The aim is to find the pressure at which Ti2SiSnO8 (Pmmm) reaches a volume per atom of 10.190 Å³, to within 0.030 Å³. We use r2SCAN calculations, run in VASP 6.6.1. Calculations are only available at the following settings: 0, 4, 8 and 16 GPa.

We start at 0 GPa, which gives 10.287 Å³.
So far the result is too high. We know that pressure lowers the volume per atom, and that points the search toward 4 GPa. The run with 4 GPa gave 10.121 Å³.
The search ends without a match. Results for 0 GPa and 4 GPa, two neighbouring settings, fall on either side of 10.190 Å³, and neither is close enough. The nearest is 4 GPa, which gave 10.121 Å³. Interpolating linearly between them gives about 2.3 GPa for the target.